The question here is which of 13 films with (11-20) faces has an electron affinity of 3.7 eV, within 0.1 eV. The electron affinity is calculated with PBE+D3(BJ) in CP2K, for one candidate at a time. All structures had first been relaxed with PBE, and the present calculations were carried out on these relaxed structures. Previous calculations have already established the band gap of the candidates, and these values are listed here.

| candidate | crystal structure | film | band gap (eV) |
|---|---|---|---|
| Sr2NF(11-20) | R-3m | 7.6 Å | 0.626 |
| In2BAs3(11-20) | P3m1 | 8.1 Å | 0.622 |
| AlInSbN(11-20) | R3m | 3.9 Å | 1.471 |
| LiCl(11-20) | wurtzite | 13.7 Å | 5.832 |
| Al2Ga3As3P2(11-20) | R3m | 8.0 Å | 1.147 |
| GaIn4P5(11-20) | R3m | 6.2 Å | 0.733 |
| KBrO3(11-20) | R3m | 9.1 Å | 4.155 |
| ZnHgSe2(11-20) | P3m1 | 8.5 Å | 1.194 |
| Ga2SbAs(11-20) | R3m | 6.4 Å | 0.170 |
| Al3Ga2SbAs4(11-20) | R3m | 8.3 Å | 1.009 |
| MgCdS2(11-20) | P3m1 | 6.2 Å | 2.558 |
| Al3In2Sb4As(11-20) | R3m | 8.9 Å | 0.871 |
| GaInSb2(11-20) | R3m | 6.8 Å | 0.191 |

Earlier results for films with (11-20) faces show that those with a larger band gap mostly have a smaller electron affinity. This guides the choice among the candidates. The first candidate is LiCl(11-20), whose electron affinity comes out as 1.9 eV. Being too low, this points towards a smaller band gap. The candidate MgCdS2(11-20), with a band gap of 2.558 eV, gives 3.7 eV. This is the crystal that was sought, and the search ends here.